Which share of S replaced by Se brings the median optical transition energy of CuInS2 (P-4m2) to 5.81 eV, within 0.05 eV? The answer is sought with r2SCAN (shifted to the HSE06 gap) in VASP. Calculations are available only at the following settings: 0, 12.5, 62.5 and 87.5 %.

A first calculation at 62.5 % yields 5.14 eV.

The result falls short of the target. A second run at 12.5 %, needed to find the direction, yields 5.80 eV. That falls within the tolerance, which ends the search. It took two runs in total.